The goal is a crystal with a formation energy of -0.402 eV/atom, within 0.060 eV/atom. The candidates are 11 crystals that contain silicon. We compute them one after another with HSE06 in VASP. Earlier calculations give the mean nearest-neighbour distance of each candidate, as listed below.

```
candidate                  mean nearest-neighbour distance (Å)
CuSiAsS (R3m)                                             2.22
La2MgSiO6 (R-3)                                           1.95
SiPbO3 (cubic perovskite)                                 2.00
SiPbO4 (I-4)                                              1.70
Pd2Si (antifluorite)                                      2.46
MgAg2SiTe4 (I-4)                                          2.63
ZrSiSe4 (I4_1/amd)                                        2.35
Ru2SiGe (Heusler)                                         2.55
Be2SiGeAs4 (I-4)                                          2.28
Be2SiGeAs2P2 (P1)                                         2.22
SiSn3O8 (P-4m2)                                           1.78
```

The choice of candidates follows a trend in earlier results for crystals that contain silicon. There, a larger mean nearest-neighbour distance mostly comes with a higher formation energy.

1. Pd2Si is calculated first. The result is -0.741 eV/atom.
2. The value lies below the target, so we move to a larger mean nearest-neighbour distance. Ru2SiGe has 2.55 Å and gives -0.605 eV/atom.
3. This falls short of the target. The next candidate has a larger mean nearest-neighbour distance. We choose MgAg2SiTe4, with 2.63 Å, which yields -0.393 eV/atom.

With this result inside the tolerance, the search identifies this crystal and stops.